Which pressure gives Ti2InC (P6_3/mmc) a shortest interatomic distance of 2.101 Å within 0.001 Å? Calculations with PBEsol in the unnamed code answer this. Only 0, 0.3, 0.7, 1.5 and 3 GPa can be used as settings for the runs.

The search begins at 0 GPa, with a result of 2.106 Å. The search moves to 0.7 GPa, because the value is too high and pressure usually brings the atoms closer together. The result there is 2.104 Å. A straight line through the two latest results crosses the target at roughly 1.75 GPa. With 1.5 GPa as the nearest available setting, the run gives 2.101 Å. The tolerance is met, and the search concludes.